For Pt2SiGe (Pmma), we search for the biaxial strain in the (001) plane that gives a mean nearest-neighbour distance of 2.447 Å within 0.002 Å. The calculations use r2SCAN in VASP. The available settings are -2, -1, 0, +1 and +2 %, and no others.

A first calculation at +1 % gives 2.456 Å. The result exceeds the target, but one run alone does not indicate the direction. A second run at +2 % gives 2.447 Å. The result meets the target within the tolerance, and the search stops after two runs.